To find which of 14 crystals that contain rhodium has a heat capacity at 300 K of 23.74 J/(K·mol of atoms) within 0.07 J/(K·mol of atoms), I calculated the candidates one by one using UPET 0.3.1 at the PET-OMAD-S level.

For each candidate, the volume per atom was already available from earlier calculations. These values are as follows.

```
candidate           volume per atom (Å³)
Al4NiRh3 (Im-3m)                    12.8
Li2GaRh (F-43m)                     12.9
Al3Rh (Cu3Au type)                  14.2
Al2RhIr (P4/mmm)                    13.2
YRh3C (Pm-3m)                       14.0
Pd3Rh (Cu3Au type)                  14.3
Al4RhIr3 (Im-3m)                    13.3
ScRh (CsCl type)                    16.1
Mg4AuRh3 (Im-3m)                    15.1
TaRh (P4/mmm)                       15.4
KRh2P2 (I4/mmm)                     19.4
Al2NiRh (P4/mmm)                    12.5
TaRh2Ir (P4/mmm)                    14.3
Mg2AuRh (P4/mmm)                    15.6
```

Among crystals that contain rhodium, a larger volume per atom has mostly gone with a higher heat capacity at 300 K in earlier results. This guided the choice of candidates.

1. A first calculation for YRh3C gave 22.55 J/(K·mol of atoms).
2. As the result was below the target, the next candidate needed a larger volume per atom. Mg2AuRh, with 15.6 Å³, gave 23.69 J/(K·mol of atoms).

This crystal is the one that was sought, and the search ended after two runs.